My question here is which of 11 crystals that contain aluminium reaches a Young's modulus of 251.82 GPa, with a tolerance of 7.00 GPa. I answered it by calculating candidates one after another with PET-OMat-S in UPET. Earlier calculations provide the formation energy of every candidate, and I collect them here.

| candidate | structure | formation energy (eV/atom) |
|---|---|---|
| Al5NiPt | R3m | −0.3344 |
| Al5FeCu4 | C2/m | −0.2014 |
| Sc2AlInN4 | C2/m | −1.1338 |
| NbAlCo2 | P4/mmm | −0.3487 |
| Al2GaIn5As8 | Pm | −0.2903 |
| Al3In3Ni2 | P2/m | 0.0324 |
| Al3SbAs2 | P3m1 | −0.3363 |
| AlGa2P3 | Imm2 | −0.4899 |
| Al6Co2NiRu3 | Cmmm | −0.6333 |
| Cr4AlGeC2 | P-6m2 | −0.1638 |
| Al5Co2Ni3 | Cmmm | −0.6278 |

In earlier results for crystals that contain aluminium, the formation energy and the Young's modulus have mostly moved in opposite directions, a higher formation energy going with a lower Young's modulus. I follow this trend in picking the next candidate.

For Al5Co2Ni3, the first candidate, I obtain 192.30 GPa.

Since the value falls short of the target, the next candidate should have a lower formation energy. I chose Al6Co2NiRu3 (−0.6333 eV/atom) and obtained 249.30 GPa.

The search is over: this is the crystal that meets the target of 251.82 GPa.